## Locating a required ionisation energy among films that contain arsenic

This search aims to identify, among 16 films that contain arsenic, one whose ionisation energy equals 4.457 eV within 0.030 eV. The ionisation energy of each candidate is computed individually with PBEsol in GPAW 26.7.0.

The table below lists the mean nearest-neighbour distance of each candidate, as obtained in earlier calculations.

| candidate | crystal structure | film | mean nearest-neighbour distance (Å) |
|---|---|---|---|
| Al3SbAs2(100) | Imm2 | 8.3 Å | 2.48 |
| Ca3In2As4(001) | Pnnm | 4.3 Å | 2.69 |
| Ga3SbAs2(100) | Imm2 | 6.2 Å | 2.49 |
| Ga2InAs3(100) | Imm2 | 10.2 Å | 2.48 |
| Al2BAs3(11-20) | P3m1 | 3.8 Å | 2.19 |
| GaAlAs2(110) | Pmn2_1 | 3.6 Å | 2.44 |
| AlInSbAs(11-20) | P3m1 | 8.7 Å | 2.54 |
| InAs(110) | zinc blende | 10.8 Å | 2.62 |
| Ga4InSb2As3(010) | Cm | 6.3 Å | 2.51 |
| Al2AsP(11-20) | P3m1 | 5.9 Å | 2.37 |
| LiInAsCl(11-20) | R3m | 6.3 Å | 2.46 |
| GaInAs2(11-20) | R3m | 4.2 Å | 2.46 |
| B2SbAs(11-20) | R3m | 8.9 Å | 2.09 |
| Al5AsP4(100) | Imm2 | 3.9 Å | 2.31 |
| Ga5InAs6(010) | Cm | 12.2 Å | 2.46 |
| In3SbAs2(100) | I-4m2 | 4.4 Å | 2.62 |

Among films that contain arsenic, earlier results indicate that a larger mean nearest-neighbour distance mostly goes with a lower ionisation energy. The search uses this as a guide.

1. The first candidate is Ga5InAs6(010), with a calculated ionisation energy of 4.943 eV.
2. The result lies above the target. Moving to a larger mean nearest-neighbour distance, the next candidate is Ca3In2As4(001) (2.69 Å), which gives 4.447 eV.

This crystal is therefore the one sought, and the search ends here.